# Target shear modulus: a search over crystals of space group Pmm2 that contain selenium

The aim is to find, among 12 crystals of space group Pmm2 that contain selenium, one with a shear modulus of 24 GPa ± 1 GPa. Candidates are calculated one by one with PET-OMAD-S in UPET.

The table below lists the mean nearest-neighbour distance of each candidate from earlier calculations.

\begin{tabular}{lr}
\hline
candidate & mean nearest-neighbour distance (Å) \\
\hline
CdHgTeSe & 2.6987 \\
MgZnHg2Te2Se2 & 2.6144 \\
Cd8Te6SeS & 2.6985 \\
Mg2Hg2Te2SeS & 2.6091 \\
BeCdSeS & 2.2719 \\
MgZn5Se6 & 2.4493 \\
Cd2Hg2Te2SeS & 2.6512 \\
BeCdTeSe & 2.4218 \\
In3AgSbAsSe2 & 2.6488 \\
ZnCdTeSe & 2.5620 \\
Mg2CdHgSe4 & 2.5890 \\
Zn6Te2SeS3 & 2.4110 \\
\hline
\end{tabular}

The choice is guided by earlier results for crystals of space group Pmm2 that contain selenium. In these, the shear modulus is mostly lower where the mean nearest-neighbour distance is larger. First candidate: ZnCdTeSe. Result: 18 GPa. Too low. Next is BeCdTeSe, whose mean nearest-neighbour distance is smaller at 2.4218 Å. The result is 24 GPa. That is within the tolerance, so this crystal is the one sought. The search took two runs.